For Cu2O (Pn-3m), the pressure is to be found at which the lattice parameter a comes to 4.24 Å ± 0.01 Å. Each setting is calculated with rigid-ion Morse in LAMMPS 22 Jul 2025. Calculations are available only at the following settings: 0, 2.5, 5 and 7.5 GPa.

Run 1 is made at 0 GPa. It gives 4.27 Å. The present result is too high, and pressure usually shortens the lattice parameters. This points to 5 GPa as the next setting. There the value comes out at 4.21 Å.

A straight line through the last two runs reaches the target at about 2.5 GPa. The nearest available setting is 2.5 GPa, which gives 4.24 Å. This value satisfies the tolerance, so the protocol stops at this point.